We searched for the biaxial strain in the (110) plane that brings the maximum zone-centre phonon frequency without LO shift of SrTiO3 (cubic perovskite) to 530 cm⁻¹ within 1 cm⁻¹, using PBE in VASP 6.6.1. No setting other than -1, 0, +1 and +2 % can be run.

At 0 %, the starting value is 509 cm⁻¹.

The value is too low. With only one point, the direction is unclear, so we try +1 %, which gives 506 cm⁻¹.

That moved away from the target. Going the other way, to −1 %, gives 530 cm⁻¹.

This lies close enough to the target of 530 cm⁻¹, and the search is complete after three runs.